# Finding the biaxial strain in the (0001) plane that gives ZrTa8AlC6 (P-6m2) the wanted in-plane stress

Goal: find the biaxial strain in the (0001) plane at which the in-plane stress of ZrTa8AlC6 (P-6m2) is -5.53 GPa, give or take 0.50 GPa. The calculations are done with SevenNet-l3i5 in SevenNet. Only a fixed set of settings is available for runs, namely -1.6, -0.8, +0.8 and +1.6 %.

The first result, at +0.8 %, is 2.57 GPa.

The value so far is too high. Since more stretching needs more tensile stress, the next setting to try is -0.8 %, and it gives -2.75 GPa.

The last two runs, joined by a straight line, point to about -1.64 %. So we take -1.6 %, the closest available setting, which gives -5.68 GPa.

This is close enough to the target of -5.53 GPa, which ends the search after three runs.